Which of the 11 films that contain arsenic reaches a band gap of 6.3 eV, within 0.1 eV? We answer this by calculating candidates one at a time with r2SCAN in VASP 6.6.1.

The table below lists the mean nearest-neighbour distance of each candidate, taken from earlier calculations.

| candidate | crystal structure | film | mean nearest-neighbour distance (Å) |
|---|---|---|---|
| In3SbAsP(010) | Imm2 | 6.6 Å | 2.636 |
| Al2B3As5(100) | C2 | 4.1 Å | 2.086 |
| Ga2InAs3(010) | Cmc2_1 | 7.1 Å | 2.444 |
| KAsF6(11-20) | R-3 | 11.1 Å | 1.876 |
| Ga2In3As3P2(11-20) | R3m | 8.3 Å | 2.474 |
| InAs(10-10) | wurtzite | 11.2 Å | 2.611 |
| Al4GaSb4As(010) | Cm | 6.5 Å | 2.576 |
| WAs(110) | I4_1md | 7.1 Å | 2.499 |
| RuAs(001) | Pnma | 9.5 Å | 2.446 |
| BeSiAs2(110) | I-42d | 3.8 Å | 2.222 |
| GaAlAs2(11-20) | R3m | 8.1 Å | 2.432 |

We let earlier results guide the search. For films that contain arsenic, those with a larger mean nearest-neighbour distance have mostly shown a smaller band gap. The first candidate is BeSiAs2(110), and its band gap comes out as 1.5 eV. That is too low, so the next candidate should have a smaller mean nearest-neighbour distance. We chose KAsF6(11-20), whose mean nearest-neighbour distance is 1.876 Å, and it gives 6.3 eV. This is within the tolerance, so this crystal is the one sought.